How we set the density of ZrTiSe4 (P2/m) by changing the biaxial strain in the (100) plane

We wanted to find the biaxial strain in the (100) plane at which ZrTiSe4 (P2/m) had a density of 5.73 g/cm³, give or take 0.01 g/cm³. For that we ran PBE+D3(BJ) in VASP. Only the settings -1.2, 0, +1.2 and +2.4 % are admissible for the calculations.

The first run, at 0 %, gave 5.63 g/cm³. At this point the value was too low. We knew that stretching a crystal usually lowers its density, so we moved to -1.2 %, which gave 5.74 g/cm³. So -1.2 % did it, with 5.74 g/cm³. By interpolation between the runs, the setting for exactly 5.73 g/cm³ was about -1.09 %.